For Hf2Ti2C3N (R3m), the pressure is sought at which the lattice parameter c equals 30.742 Å within a tolerance of 0.020 Å. The calculations use MACE-MPA-0 in MACE 0.3.16. At settings other than 0, 3, 6 and 12 GPa, no runs could be done.

A first run is made at 0 GPa. It gives 30.860 Å. It is known that pressure usually shortens the lattice parameters. With the current value too high, the search therefore moves to 6 GPa, where the result is 30.622 Å.

Drawing a straight line through the two most recent results gives an estimate of about 3.0 GPa. At the nearest available setting, 3 GPa, the value is 30.737 Å. Since this value satisfies the tolerance, the search terminates after three runs.